# Screening sulfur-doped crystals for a target change in volume per atom

Worked exercise: from a list of 12 sulfur-doped crystals, identify one with a change in volume per atom of −0.678 %, give or take 0.060 %. The calculations use LDA in CP2K 2026.2 and are done one by one.

Earlier calculations have provided the distance to the site's neighbours for every candidate. These are collected in the following table.

| candidate | crystal structure | defect | mean distance to neighbours (Å) |
|---|---|---|---|
| In3SbAsP | Pm | S-doped, cell of 24 atoms | 2.63 |
| Sc2Ge3Te3Se3 | C2/m | S-doped, cell of 33 atoms | 2.77 |
| AlGaPN | P3m1 | S-doped, cell of 36 atoms | 2.31 |
| Ga3As2P | Pmm2 | S-doped, cell of 24 atoms | 2.44 |
| Cd3TeSe2 | P3m1 | S-doped, cell of 54 atoms | 2.56 |
| Si | Cmcm | S-doped, cell of 60 atoms | 2.41 |
| Si3Ge3N8 | Pm | S-doped, cell of 28 atoms | 2.17 |
| Ge2SnTe2Se | P3m1 | S-doped, cell of 24 atoms | 2.78 |
| HgSe | zinc blende | S-doped, cell of 54 atoms | 2.54 |
| Bi3Se4 | R-3m | S-doped, cell of 28 atoms | 2.98 |
| BiSeI | Pnma | S-doped, cell of 24 atoms | 2.74 |
| Al4AsP3 | Pm | S-doped, cell of 32 atoms | 2.43 |

Previous results for sulfur-doped crystals suggest that a larger distance to the site's neighbours generally accompanies a smaller change in volume per atom. The choice of candidate is guided by this.

Starting with S-doped Ga3As2P, the calculation gives 0.587 %. To bring the value down, we move to S-doped In3SbAsP, whose distance to the site's neighbours of 2.63 Å is larger. Its result is 0.242 %. The result is above the target. The next candidate should have a larger distance to the site's neighbours, and S-doped Sc2Ge3Te3Se3, at 2.77 Å, gives −0.684 %. This crystal is therefore the one we wanted, found after three runs.